### Screening crystals of space group P-3m1 for a set value of longitudinal speed of sound

Which of 14 crystals of space group P-3m1 has a longitudinal speed of sound of 6.8 km/s, within 0.2 km/s? The longitudinal speed of sound is calculated with PBEsol in VASP, one candidate at a time.

Earlier calculations provide the following volume per atom for the candidates.

```
candidate  volume per atom (Å³)
LuYO3                     12.70
Al3Co2Ir                  12.07
TiTaN2                    10.16
InCu2Au                   15.78
Cs2RbI3                   44.56
NiPdSn2                   18.22
SrCd2P2                   23.18
AlGaCu2O4                 10.43
Al3NiCu                   13.97
CuIr                      13.05
NaIrS2                    17.82
Al2GaF9                   12.31
BaSr2O3                   18.11
SrCa2As2                  29.75
```

The choice is guided by earlier results for crystals of space group P-3m1. In these, a larger volume per atom mostly accompanies a lower longitudinal speed of sound.

Starting with InCu2Au, the result is 3.5 km/s.

The value lies below the target. Next comes TiTaN2, which has a smaller volume per atom, namely 10.16 Å³, and gives 7.6 km/s.

By a linear estimate from the last two results, the target corresponds to a volume per atom near 11.26 Å³. Al3Co2Ir, with 12.07 Å³, is the closest remaining candidate and gives 6.3 km/s.

Since the value is too low, the search moves to a smaller volume per atom. AlGaCu2O4, with 10.43 Å³, gives 6.8 km/s.

This crystal is the one sought, and the search ends.